**On the choice of biaxial strain in the (100) plane for a specified volume per atom in ScPb2SbO6 (Imm2)**

We determine the biaxial strain in the (100) plane for which the volume per atom of ScPb2SbO6 (Imm2) comes to 13.48 Å³, within 0.02 Å³, by a sequence of calculations with PBE in GPAW. At settings other than -2.4, -1.6, -0.8 and 0 %, no runs could be done.

The search begins at 0 %, where the result is 13.93 Å³.

It is known that stretching a crystal usually gives it more volume. With the current value too high, the search therefore moves to -1.6 %, where the result is 13.62 Å³.

A straight line through the last two runs reaches the target at about -2.32 %. The nearest available setting is -2.4 %, which gives 13.48 Å³.

With this value the tolerance is met, and the search is complete.

All runs of this section are collected in the following table in chronological order.

```json
[
  {"strain (%)": 0, "volume per atom (Å³)": 13.93},
  {"strain (%)": -1.6, "volume per atom (Å³)": 13.62},
  {"strain (%)": -2.4, "volume per atom (Å³)": 13.48}
]
```